Search over share of Zn replaced by Mg for a set density in ZnCN2 (I-42d)

r2SCAN calculations in VASP 6.6.1 are used to find the share of Zn replaced by Mg that gives ZnCN2 (I-42d) a density of 1.99 g/cm³. A result within 0.07 g/cm³ counts as a match. The choice of setting is limited to 0, 25, 50, 75 and 100 %.

The first run, at 25 %, gives 2.98 g/cm³. The result is too high. With only one point, the direction is unknown. A second run at 0 % gives 3.35 g/cm³.

By a straight line through the last two results, the target lies at about 92 %. 100 % is the nearest setting that can be used. It gives 1.95 g/cm³. That is within the allowed distance from 1.99 g/cm³. The search is complete.